One candidate at a time, LDA calculations in Quantum ESPRESSO give the refractive index of 12 crystals of three elements until one reaches 2.1, within 0.1. All crystals were relaxed with PBE+D3(BJ) first.

The minimum direct gap of every candidate is known from earlier calculations and listed below.

| candidate | structure | minimum direct gap (eV) |
|---|---|---|
| SrHCl | P4/nmm | 3.73 |
| WMoSe4 | P-6m2 | 1.34 |
| LiHO | P2_1/m | 4.55 |
| CaH2O2 | P-3m1 | 4.05 |
| LiHO | P4/nmm | 4.14 |
| SrHBr | P4/nmm | 3.45 |
| SrHI | P4/nmm | 2.98 |
| CdH2O2 | P-3m1 | 1.85 |
| NaHO | P2_1/m | 3.19 |
| ZrPCl | P3m1 | 1.84 |
| WMoS4 | P-6m2 | 1.55 |
| BiBrO | P4/nmm | 2.21 |

In earlier results on crystals of three elements, minimum direct gaps and refractive indices mostly move in opposite directions: a larger minimum direct gap, a lower refractive index. That guides the choice. To begin, ZrPCl was calculated. It gives 3.2. Above target, so SrHBr is chosen for its larger minimum direct gap of 3.45 eV. It yields 2.0. This is the crystal that was looked for.